Calculations with GLLB-SC, run in GPAW 26.7.0, are used here to find the pressure that brings the band gap of ZnSe (zinc blende) to 2.682 eV within 0.010 eV. Structural relaxation was done beforehand, with PBEsol. The calculations can only be run at a fixed set of settings: 0, 1, 2 and 4 GPa.

The search opens at 0 GPa, with a result of 2.387 eV.

A shortfall at the very edge of the range tells us where not to look. The search therefore continues on the one remaining side with 2 GPa, which returns 2.539 eV.

A straight line through the last two runs reaches the target at about 3.9 GPa. The nearest available setting is 4 GPa, which gives 2.677 eV.

Close enough: the search is complete.